Question: which of 15 crystals of three elements reaches a formation energy of −1.684 eV/atom, to within 0.080 eV/atom? Candidates are run one after another with MACE-MPA-0+D3(BJ) in MACE.

For each candidate, the mean atomic mass is already available:

| candidate | mean atomic mass (u) |
|---|---|
| CdSnO3 (Pnma) | 56 |
| SrGeO3 (R32) | 42 |
| La2AsN (Fd-3m) | 92 |
| Ca2In2O5 (Ima2) | 43 |
| YScN2 (C2) | 40 |
| Sb4Se3S3 (Pmc2_1) | 82 |
| Cd2TeSe (P3m1) | 108 |
| AlInO3 (R32) | 38 |
| HfCdCl6 (R3) | 63 |
| ZrPtSi (Pnma) | 105 |
| CaSn3S4 (Pm-3m) | 66 |
| Ce3SnO8 (C2/m) | 56 |
| Ga2InAs3 (C222_1) | 80 |
| CuInS2 (R-3m) | 61 |
| LaAlSe3 (R-3c) | 81 |

Among crystals of three elements, a higher mean atomic mass has mostly gone with a higher formation energy in earlier results, and the search uses that as a guide.

1. We start with Ca2In2O5, which gives −2.366 eV/atom.
2. The result is below the target, so the next candidate should have a higher mean atomic mass. CuInS2, with 61 u, comes out at −0.423 eV/atom.
3. Since that is too high, we pick CdSnO3, whose mean atomic mass is lower at 56 u. Its result is −1.664 eV/atom.

That matches the target of −1.684 eV/atom, so the search ends here.